**Finding a crystal with the required band gap among crystals that contain zirconium**

The band gap is to be 3.55 eV, within 0.10 eV, for one of 9 crystals that contain zirconium. Candidates are calculated singly with TPSS, using Quantum ESPRESSO 7.5. Structural relaxation had been carried out beforehand with PBEsol.

The candidates are listed below with their mean atomic mass, which is known beforehand.

\begin{tabular}{lrr}
\hline
candidate & structure & mean atomic mass (u) \\
\hline
ZrAgSi2 & P4/nmm & 63.8 \\
ZrHfTiPdSi4 & Pm & 67.0 \\
BaZrO3 & cubic perovskite & 55.3 \\
Zr2Al & I4/mcm & 69.8 \\
ZrO2 & P4\_2/nmc & 41.1 \\
SrZrO3 & P4/mbm & 45.4 \\
ZrTi3Si4 & Pmmm & 43.4 \\
Ba2ZrTiO6 & Amm2 & 51.0 \\
Zr3Hf3N8 & R-3m & 65.8 \\
\hline
\end{tabular}

Earlier results for crystals that contain zirconium show that those with a higher mean atomic mass mostly have a smaller band gap. This guides the choice.

1. The first candidate is Zr3Hf3N8. Its band gap comes out at 0.77 eV.
2. Too low. We therefore take Ba2ZrTiO6, whose mean atomic mass is lower (51.0 u), and obtain 2.99 eV.
3. The linear estimate for the mean atomic mass is about 47.3 u. The nearest candidate left is SrZrO3 (45.4 u), giving 3.50 eV.

That is close enough to the target, so this crystal is the answer.